For Si2N2O (Cmc2_1), the thickness of a film with (110) faces yielding a band gap of 3.31 eV to within 0.02 eV is sought. PBE calculations with VASP 6.6.1 are used for this purpose. The accessible settings were limited to 4.7, 9.4, 14.2 and 18.9 Å, and no intermediate values were considered.

The search is started at 18.9 Å, where 3.68 eV is obtained.

The value from the first run at an extreme setting was found to be too high, which left settings on one side only. 14.2 Å was taken next and gave 3.65 eV.

The change was in the correct direction yet insufficient. A run further along, at 9.4 Å, yields 3.55 eV.

Proceeding further in the same direction, a calculation at 4.7 Å is performed and gives 3.30 eV.

This result is within the tolerance, so the search was concluded.

Every run is reported in the table below in the order in which it was made.

| thickness (Å) | band gap (eV) |
|---|---|
| 18.9 | 3.68 |
| 14.2 | 3.65 |
| 9.4 | 3.55 |
| 4.7 | 3.30 |